For CsI (rock salt), which biaxial strain in the (001) plane brings the in-plane stress to -0.49 GPa, within 0.08 GPa? We calculate it with PBEsol, using GPAW. Only -3, -1.5, +1.5 and +3 % are possible settings for a run here.

Run one, at +3 %: 0.63 GPa. The value so far is too high. Since more stretching needs more tensile stress, the next setting to try is -1.5 %, and it gives -0.46 GPa. That is inside the tolerance. No further runs are needed.